**Finding the biaxial strain in the (001) plane at which SiGe4 (Imma) reaches a target in-plane stress**

The question addressed here is which biaxial strain in the (001) plane brings the in-plane stress of SiGe4 (Imma) to 1.87 GPa, to within 0.50 GPa, and it is answered by a series of Tersoff calculations with LAMMPS 22 Jul 2025. Runs are available at -3, -1.5, +1.5 and +3 % and at no other setting.

The search opens with a run at +3 %, which gives 4.17 GPa. As the current result is too high and more stretching needs more tensile stress, the search continues on the side this indicates, with +1.5 %. That run gives 2.20 GPa. With this value inside the tolerance, the search is complete after two runs.